**Search over strain along [001] under uniaxial stress for the wanted volume per atom of PbTiO3 (P4mm)**

This part of the work searches over strain along [001] under uniaxial stress for PbTiO3 (P4mm) until its volume per atom matches 14.118 Å³ to within 0.010 Å³, using SevenNet-0 calculations in SevenNet 0.13.0. For now, the set of settings we can run is limited to -2.25, -1.5, -0.75 and 0 %.

The first run, at 0 %, gives 14.263 Å³.
Our current value is too high, and stretching a crystal usually gives it more volume. That tells us which side to search, so the next setting was -0.75 %, giving 14.191 Å³.
A straight line through the last two runs reaches the target at about -1.51 %. The nearest setting we can use is -1.5 %, which gives 14.120 Å³.
With that inside the tolerance, we can stop. The search used three runs altogether.